## Finding the pressure at which MoB2 (P6/mmm) reaches a target lattice parameter c

Calculations with PBEsol in VASP determine at which pressure the lattice parameter c of MoB2 (P6/mmm) reaches 3.267 Å within 0.003 Å. Runs exist for 0, 4, 8, 12 and 16 GPa and for no other setting.

The first run, at 0 GPa, gives 3.284 Å. The current value is too high, and pressure usually shortens the lattice parameters. Accordingly, 4 GPa is tried next and yields 3.267 Å. The target of 3.267 Å is thus met within tolerance, after two runs.